Calculations with PET-OMat-S in UPET 0.3.1 tell us at which biaxial strain in the (0001) plane the in-plane stress of AlGa2In3P6 (P31m) equals 1.418 GPa within 0.300 GPa. Only the settings -2, -1, +1 and +2 % are available for a run, and the search stays within them.

At +2 %, the first calculation yields 2.770 GPa.

So far the value is too high. We know that more stretching needs more tensile stress. This points to +1 % as the next setting, and it yields 1.444 GPa. That is close enough to the target of 1.418 GPa, and the search ends here.